Search over the strain along [001] under uniaxial stress for a target band gap of Cs2YAgCl6 (Fm-3m)

The aim was to find the strain along [001] under uniaxial stress at which the band gap of Cs2YAgCl6 (Fm-3m) reached 3.456 eV within 0.010 eV. This was determined from PBEsol calculations in CP2K 2026.2. The grid of settings comprised 0, +1.5, +3 and +4.5 % only.

The search began at 0 %, where the value was 3.603 eV.

Since the result from the extreme setting used first was too high, all remaining candidates lay on one side of it. The run with +3 % followed and yielded 3.454 eV. The value was within the tolerance, and the search was complete after two runs.